Among 12 films that contain sulfur, one with an electron affinity of 3.945 eV, within 0.100 eV, is sought. Calculations with r2SCAN in GPAW are run one candidate at a time.

Earlier calculations report the mean nearest-neighbour distance for all candidates. The values are collected in the following table.

```
candidate       crystal structure    film  mean nearest-neighbour distance (Å)
CdHgTeS(11-20)               P3m1   8.7 Å                                 2.57
Na4SeS(101)                P4/mmm   7.7 Å                                 2.83
MgCdSeS(11-20)               P3m1   4.2 Å                                 2.43
K2S(111)             antifluorite   8.6 Å                                 3.20
BaS(001)                rock salt  19.3 Å                                 3.18
Na2S(111)            antifluorite   3.8 Å                                 2.80
PtS(101)                 P4_2/mmc   9.0 Å                                 2.27
Cd3Se2S(100)                I-4m2   6.5 Å                                 2.55
MgS(10-10)               wurtzite  13.9 Å                                 2.40
ZnGa2S4(101)                I-42m   9.3 Å                                 2.23
ZnS(001)                 P4_2/mnm   7.6 Å                                 2.25
SrS(110)                rock salt   4.2 Å                                 2.81
```

Among films that contain sulfur, a larger mean nearest-neighbour distance mostly goes with a smaller electron affinity. This follows from earlier results and guides the search.

1. For Na4SeS(101), the first candidate, the calculated electron affinity is 1.395 eV.
2. Too low. A crystal with a smaller mean nearest-neighbour distance is next. ZnGa2S4(101) has 2.23 Å and gives 4.128 eV.
3. A straight line through the last two points suggests a mean nearest-neighbour distance of about 2.27 Å. The candidate left that comes nearest is PtS(101), with 2.27 Å. It gives 5.048 eV.
4. The result for PtS(101) moved away from the target, against the rule of thumb. So the mean nearest-neighbour distance is not all that counts. The search goes on. Since the value is too high, we move to a larger mean nearest-neighbour distance. The candidate is Cd3Se2S(100) (2.55 Å), which gives 4.006 eV.

The value fits the target within the tolerance. The search ends after four runs.